This search targets a lattice parameter a of 3.0837 Å, within 0.0020 Å, for HfTi3N4 (Pmmm). The variable is the share of N replaced by P, and PBEsol calculations in VASP supply each value. We restrict the runs to 0, 6.25, 12.5 and 25 %, and no intermediate settings are computed.

The search starts at 6.25 %, where the result is 3.0601 Å.

This is too low, and a single run does not show which way to go, so a second run follows at 0 %. It gives 3.0359 Å.

From the last two runs, a linear estimate gives about 12.3 %. The nearest setting we can use is 12.5 %, which yields 3.0733 Å.

The last step goes the right way but not far enough, so the next run moves further, to 25 %, and gives 3.0827 Å.

With this result inside the tolerance, the search concludes.